**Tuning the maximum zone-centre vibration frequency of Si (diamond) by share of Si replaced by C**

Calculations with PBEsol in GPAW are used to find the share of Si replaced by C that brings the maximum zone-centre vibration frequency of Si (diamond) to 810 cm⁻¹, within 40 cm⁻¹. Calculations can be done at 0, 50, 75 and 100 % and at no other setting.

A first calculation at 75 % yields 1053 cm⁻¹. With the value too high and the direction unknown after one run, the next run is at 0 %. It yields 509 cm⁻¹. A straight line through the two latest results crosses the target near 41 %. The closest available setting is 50 %, and it yields 815 cm⁻¹. This is within the tolerance, and the search ends.

All runs described in this section are collected in the following table in the order they were carried out.

```
share replaced (%)	max. vibration at Γ (cm⁻¹)
75	1053
0	509
50	815
```